# Search for the biaxial strain in the (0001) plane that gives Ti2AgSbO6 (R3) a target volume per atom

At which biaxial strain in the (0001) plane does Ti2AgSbO6 (R3) have a volume per atom of 13.400 Å³? A deviation of up to 0.020 Å³ is accepted. The search uses PBE calculations run in VASP 6.6.1. Runs are possible only at the following settings: -2.25, -1.5, -0.75 and 0 %.

The first setting is 0 %. It yields 13.694 Å³. The current value is too high. It is known that stretching a crystal usually gives it more volume. The next setting is chosen on that basis. The run uses -0.75 %. It gives 13.580 Å³. A linear estimate from the last two runs gives about -1.93 %. The closest setting available is -2.25 %. The run there gives 13.361 Å³. The target is enclosed by the runs at -2.25 % and -0.75 %. The next run is placed at -1.5 %. The result is 13.470 Å³. The settings -2.25 % and -1.5 % are neighbours in the range. The target of 13.400 Å³ lies between their results. Neither result is within the tolerance. The closer one is -2.25 %, with 13.361 Å³. A straight line between the two results reaches the target at about -1.98 %.

The table below lists all runs described above, in the order in which they were made.

```
strain (%)  volume per atom (Å³)
0                         13.694
-0.75                     13.580
-2.25                     13.361
-1.5                      13.470
```